This section reports on a search for the biaxial strain in the (111) plane at which GaP (zinc blende) attains a band gap of 1.352 eV, with a tolerance of 0.020 eV. All runs use optB88-vdW in CP2K. Runs are possible at -0.8, 0, +0.8 and +1.6 % and at no other settings.

The initial run was made at +0.8 % and produced 1.187 eV. This value is too low, and a single run does not show in which direction to proceed. A second run was therefore made at +1.6 %, giving 1.032 eV.

On a straight-line estimate through the last two results, the target lies at about -0.05 %. The next run was therefore made at 0 %, the nearest possible setting, and gave 1.346 eV. The result is within the tolerance, so no further runs are required.